# Selection by ionisation energy among films with (010) faces

Target for this search: an ionisation energy of 2.976 eV, within 0.200 eV, among 16 films with (010) faces. The candidates are calculated one by one with PBEsol in CP2K. The crystal structures were relaxed beforehand with r2SCAN.

From previous calculations, the following values of the band gap are known for the candidates.

```
candidate	crystal structure	film	band gap (eV)
MgZn2O3(010)	Imm2	19.4 Å	1.40
YScN2(010)	C2/m	9.9 Å	0.59
Al3SbPN(010)	Cm	7.3 Å	1.05
Na3In2CoO6(010)	C2/m	14.1 Å	0.53
Ga4CdBi4S(010)	R3m	8.9 Å	0.50
ZrHfO4(010)	Pc	5.2 Å	3.99
LiHC2O2(010)	P-1	4.7 Å	2.82
NbVO5(010)	Cm	9.2 Å	1.67
ZnCd2Hg3Te3S3(010)	Cm	6.5 Å	0.96
YCN(010)	C2/m	9.3 Å	0.34
Al2In3As3P2(010)	Cm	6.2 Å	0.57
KSeCN(010)	Pbcm	10.0 Å	3.56
YNbO4(010)	C2/c	10.9 Å	3.48
TaVO5(010)	P2_1/m	9.3 Å	1.08
Ge2SiN4(010)	P2_1/m	4.5 Å	0.53
Sc4InN5(010)	Immm	4.5 Å	0.97
```

Earlier results for films with (010) faces show that those with a larger band gap mostly have a higher ionisation energy. This trend guides the choice of candidates here.

Starting with NbVO5(010), the result was 6.870 eV. The value lies above the target. The next calculation was for YCN(010), which has a smaller band gap (0.34 eV), and the result was 2.913 eV. The result matches the target of 2.976 eV, so this is the crystal that was looked for. The search took two runs.